## Selection by density among crystals of space group I-4m2

The 8 crystals of space group I-4m2 are searched for a density of 5.889 g/cm³, within 0.100 g/cm³, by calculating one candidate at a time with OFR2 in VASP. The candidates, with their known mean atomic mass:

```
candidate    mean atomic mass (u)
Hf2SiGeO8                      49
Mg2Zn2CdSe5                    69
Mg2Zn2CdTe5                    93
Mg2Zn2CdS5                     45
BaMgIn3                       101
BaMgGa3                        74
BaMgSi3                        49
BaMgAl3                        49
```

Among crystals of space group I-4m2, those with a higher mean atomic mass have mostly had a higher density in earlier results, and the choice of candidates follows this. Starting with Mg2Zn2CdSe5 gives 4.599 g/cm³. Too low. Next is Mg2Zn2CdTe5, whose mean atomic mass is higher at 93 u, giving 4.977 g/cm³. This is too low, so a crystal with a higher mean atomic mass comes next: BaMgIn3, with 101 u. It gives 5.893 g/cm³. The result is within the tolerance, and this crystal is the one sought.